A search by density among crystals that contain oxygen

Search among 15 crystals that contain oxygen for a density of 5.39 g/cm³, within 0.30 g/cm³. Each density is calculated separately, with SevenNet-0 in SevenNet.

Candidates and their known mean atomic mass:

```
candidate   structure  mean atomic mass (u)
Zr2GeO6          C222                 39.01
InCuIr4O8       F-43m                 76.80
LuYMgO4          I4mm                 50.31
MgCd2O3            Cm                 49.52
InAgIr4O8       F-43m                 79.97
LaLu2YO6          R32                 67.38
SrHfRu2O6       Fm-3m                 56.42
SrHfSnPbO6     P4/mmm                 68.80
Mg2V2O7          C2/m                 23.86
GeO2           P3_121                 34.88
CsLuC2O6         C2/c                 42.79
Sr2FeCuSO3     P4/nmm                 46.84
Li2IrO3          C2/m                 42.35
Ir3RuO8           R-3                 67.14
Ba2LiSbO4      P4/mmm                 58.42
```

In crystals that contain oxygen, the density is mostly higher where the mean atomic mass is higher. Earlier results show this, and we use it to choose.

The search begins with LaLu2YO6, whose density is 7.72 g/cm³. Since the result is too high, the next candidate has a lower mean atomic mass. This is LuYMgO4, with 50.31 u. Its result: 6.95 g/cm³. The result is above the target. So the next pick is Li2IrO3, with a lower mean atomic mass of 42.35 u. It gives 5.31 g/cm³. The tolerance is met, so this is the crystal we wanted.